At which pressure does the mean nearest-neighbour distance of AlCuO2 (P6_3/mmc) reach 1.8480 Å, within 0.0010 Å? Runs with rigid-ion Morse in LAMMPS 22 Jul 2025 answer this. The available settings are 0, 4, 8 and 12 GPa. No other setting can be run.

A first run at 12 GPa yields 1.8310 Å. It is known that pressure usually brings the atoms closer together. Because the current value is too low, the next run used 4 GPa and obtained 1.8484 Å. Since the result is within the tolerance, the search ends.